## Search for a target maximum gap near the Fermi level among indium-doped crystals

The aim is to find, among 13 indium-doped crystals, one with a maximum gap near the Fermi level of 7.739 eV within 0.090 eV. Candidates are calculated one after the other with GFN1-xTB in tblite 0.8.0.

The following table gives each candidate with its distance to the site's neighbours, taken from earlier calculations.

```
candidate	crystal structure	defect	mean distance to neighbours (Å)
BAs	zinc blende	In-doped, cell of 54 atoms	2.401
WMoS4	P-6m2	In-doped, +3% biaxial strain in the (0001) plane, cell of 24 atoms	2.528
GeSiC2	R3m	In-doped, cell of 28 atoms	2.246
Si7SnC8	F-43m	In-doped, cell of 32 atoms	2.231
Si4SnC5	R3m	In-doped, cell of 40 atoms	2.171
Si2GeN4	Pm	In-doped, cell of 28 atoms	2.100
WS2	–	In-doped, sheet, cell of 36 atoms	2.593
Si3SnC4	P3m1	In-doped, cell of 32 atoms	2.172
TiO2	P4_2/mnm	In-doped, +1.2% biaxial strain in the (001) plane, cell of 24 atoms	2.152
SiGe	Cm	In-doped, cell of 30 atoms	2.682
SiC	P6_3mc	In-doped, +1% biaxial strain in the (0001) plane, cell of 32 atoms	2.188
BN	wurtzite	In-doped, cell of 72 atoms	1.920
GeC	R3m	In-doped, cell of 30 atoms	2.210
```

Since earlier results for indium-doped crystals mostly pair a larger distance to the site's neighbours with a smaller maximum gap near the Fermi level, the candidates are chosen accordingly.

1. The search begins with In-doped Si4SnC5. Its maximum gap near the Fermi level is 1.844 eV.
2. Being below the target, this calls for a smaller distance to the site's neighbours. In-doped BN, at 1.920 Å, gives 7.733 eV.

This crystal satisfies the tolerance and is the one looked for, and the search concludes after two runs.